## A formation energy target and a screen of crystals of space group C2/m

Among 10 crystals of space group C2/m, which one reaches a formation energy of -0.8904 eV/atom, within 0.1000 eV/atom? Candidates are calculated one by one with LDA in GPAW 26.7.0. For all candidates, the mean atomic mass is known beforehand:

```
candidate,mean atomic mass (u)
Na3Lu2YS6,58.35
Sc2Si2O7,23.46
InNiPt2,140.92
Ti2TaNbSe8,83.45
CaMg2C3N6,17.40
Li5CuCl6,25.91
KYAl8,34.39
Ti2FeS4,39.97
Zr2SiGeO8,34.26
Ta5VC6,85.65
```

For crystals of space group C2/m, earlier results suggest that a higher mean atomic mass usually comes with a higher formation energy, so the choice follows that trend.

I began with Ta5VC6 and got a formation energy of -0.6481 eV/atom. To bring the value down, Ti2TaNbSe8 is next, as its mean atomic mass is lower (83.45 u). The result is -0.8753 eV/atom. It falls within the tolerance, so the crystal has been found.